Calculations with MACE-MPA-0 in MACE 0.3.16 are used to find the biaxial strain in the (001) plane at which the volume per atom of Si2Ge3Sn (Imm2) comes to 24.5 Å³, within 0.1 Å³. The available runs cover -2.4, -1.2, 0, +1.2 and +2.4 % and nothing in between.

The first run, at 0 %, gives 23.8 Å³.

The value so far is too low. Since stretching a crystal usually gives it more volume, the next setting to try is +1.2 %, which gives 24.1 Å³.

Drawing a straight line through the last two points puts the target near +2.8 %. The closest setting we can use is +2.4 %, and it yields 24.4 Å³.

The value meets the target of 24.5 Å³ within the tolerance. The search is complete after three runs.